Which biaxial strain in the (010) plane brings the band gap of K2Se3 (Cmc2_1) to 1.314 eV, within 0.005 eV? HSE06@PBE calculations in GPAW 26.7.0 are made at several settings to find out. Before these calculations, all structures had been relaxed with LDA. Runs are available only at -3, -2, -1 and 0 %.

Starting at 0 % gives a value of 1.280 eV. With the extreme setting, the first result was too low. The search therefore continued on the one remaining side with -2 %, which gave 1.355 eV. A linear estimate from the last two results puts the target near -0.9 %. The closest setting is -1 %, which gives 1.315 eV. This meets the target of 1.314 eV within the tolerance, and the search stops after three runs.